Target bulk modulus: candidates among crystals of space group P-3m1 that contain sulfur

Among 14 crystals of space group P-3m1 that contain sulfur, we look for a bulk modulus of 63.36 GPa within 0.90 GPa, calculating one candidate after another with PET-OMAD-S in UPET 0.3.1. Earlier calculations give the mean nearest-neighbour distance of each candidate:

| candidate | mean nearest-neighbour distance (Å) |
|---|---|
| Ba2SnS3 | 3.057 |
| CdPb2Te2S | 2.982 |
| Sn6SeS5 | 2.880 |
| CsLi3S2 | 2.484 |
| Ge6SeS5 | 2.681 |
| Bi2SO2 | 2.447 |
| MgPb2SeS2 | 2.825 |
| Ge3SeS2 | 2.700 |
| SnPb2Te2S | 3.055 |
| Mg2SnS3 | 2.656 |
| GaIn2S3 | 2.715 |
| Ca2MgS3 | 2.717 |
| CdPb2SeS2 | 2.859 |
| SnPb2S3 | 2.907 |

The choice is guided by earlier results for crystals of space group P-3m1 that contain sulfur: where the mean nearest-neighbour distance is larger, the bulk modulus is mostly lower.

First, Bi2SO2: the result is 102.20 GPa. Since the value is above the target, we turn to MgPb2SeS2, with a larger mean nearest-neighbour distance of 2.825 Å. It returns 57.58 GPa. The straight line through the last two results reaches the target at a mean nearest-neighbour distance of about 2.776 Å. Next is Ca2MgS3, whose mean nearest-neighbour distance of 2.717 Å is nearest, and the result is 63.92 GPa. That meets the target of 63.36 GPa within the tolerance. The search ends here, after three runs.